Finding the strain along [100] under uniaxial stress that sets the band gap of CaMnSeS (Cm)

Question: at which strain along [100] under uniaxial stress does the band gap of CaMnSeS (Cm) reach 0.842 eV, within 0.004 eV? We answer this with PBE calculations in CP2K. All calculations start from structures relaxed with PBEsol. The list of possible settings is fixed: -1.6, -0.8, 0, +0.8 and +1.6 %. Runs at other settings are not possible.

The first run, at 0 %, gives 0.801 eV. The value is below the target. To find the direction, a second run is made at -1.6 %. The result is 0.841 eV. This matches 0.842 eV within the tolerance. No further runs are needed.